Which of 9 crystals that contain iodine has a minimum direct gap of 2.55 eV, within 0.07 eV? To find out, we run PBE+D3(BJ) calculations in the unnamed code, one candidate per run.

For every candidate, we already know the mean atomic mass, listed here:

```
candidate            mean atomic mass (u)
HgI2 (2H-MoS2 type)                 151.5
PbI2 (CdI2 type)                    153.7
MgI2 (CdI2 type)                     92.7
PbI2 (2H-MoS2 type)                 153.7
AgI (rock salt)                     117.4
CrI3 (BiI3 type)                    108.2
CdI2 (CdI2 type)                    122.1
LaI3 (Cmcm)                         129.9
BeI2 (CdI2 type)                     87.6
```

Earlier results for crystals that contain iodine show that those with a higher mean atomic mass mostly have a smaller minimum direct gap, so we use that to choose.

Our first calculation is for BeI2, which comes to 2.99 eV.

That is too high, so a crystal with a higher mean atomic mass comes next: MgI2, with a mean atomic mass of 92.7 u. It gives 3.76 eV.

So MgI2 is a step the wrong way, which tells us there's more to this than the mean atomic mass. As the result exceeds the target, we turned to CdI2, whose mean atomic mass is higher (122.1 u). The calculated value is 2.57 eV.

So this is the crystal we were looking for.